Adjusting the thickness of a film with (100) faces to reach a set work function in ZrCuSiAs (P4/nmm)

To establish the thickness of a film with (100) faces that gives ZrCuSiAs (P4/nmm) a work function of 4.76 eV (tolerance 0.01 eV), a series of PBEsol calculations was performed with VASP. Runs are available at 3.6, 5.5, 7.3 and 9.1 Å and at no other settings.

The first calculation, at 9.1 Å, gave 4.56 eV.

An extreme setting was used for the first run, and its value fell short of the target. The remaining candidates therefore all lay to one side of it. Moving to 5.5 Å gave 4.63 eV.

Since the step did not go far enough, the next point was taken beyond it, at 3.6 Å, giving 4.76 eV.

The result is within the tolerance, and no further runs were needed. In total the search took three runs.